The task is to find which of 8 crystals with the half-Heusler structure reaches a maximum zone-centre phonon frequency without LO shift of 110.83 cm⁻¹ ±7.00 cm⁻¹. Candidates are run one by one with PBEsol in VASP 6.6.1.

Previous calculations provide the mean nearest-neighbour distance for each candidate, listed below.

| candidate | mean nearest-neighbour distance (Å) |
|---|---|
| FeNiSb | 2.495 |
| CoSiGe | 2.359 |
| SrHF | 2.499 |
| HfAlPd | 2.658 |
| ZnGaAu | 2.607 |
| InAuSn | 2.858 |
| TiPtGe | 2.563 |
| CdPtPb | 2.819 |

Earlier results for crystals with the half-Heusler structure show that a larger mean nearest-neighbour distance mostly goes with a lower maximum zone-centre phonon frequency without LO shift, which guides the choice here.

SrHF goes first and gives a maximum zone-centre phonon frequency without LO shift of 830.47 cm⁻¹. Above the target. A larger mean nearest-neighbour distance is tried with InAuSn (2.858 Å), which gives 114.89 cm⁻¹. It matches 110.83 cm⁻¹, which ends the search after two runs.